### Which of the crystals of four elements has the wanted minimum direct gap

We have 11 crystals of four elements. We want one whose minimum direct gap is 5.4 eV, give or take 0.2 eV. Candidates are calculated one by one with HSE06 in VASP. The structures were relaxed beforehand with PBE. The known values of mean atomic mass for the candidates are as follows.

```
candidate            mean atomic mass (u)
Cs2InCuBr6 (I4/mmm)                 92.36
Ru2Sb2TeS (P2_1)                   100.89
Ba2SrHf3O9 (P-3m1)                  69.45
TiSiN2O (Cm)                        23.99
CdPbSeS (P6_3mc)                   107.66
In2SiGeO7 (Cm)                      40.21
SnPbTeS (Cm)                       121.39
AlInCu2O4 (P2/m)                    41.61
YInSi2O7 (C2)                       33.81
GaSbTeS2 (Imm2)                     76.64
Ca2ScNbO6 (P4/mmm)                  31.40
```

For crystals of four elements, earlier results link mean atomic mass and minimum direct gap. Where the mean atomic mass is higher, the minimum direct gap is mostly smaller. That steers the search. CdPbSeS comes first. Its minimum direct gap is 2.0 eV. Too low. The next candidate should have a lower mean atomic mass. We take YInSi2O7 (33.81 u), which gives 5.2 eV. That matches 5.4 eV. The search ends after two runs.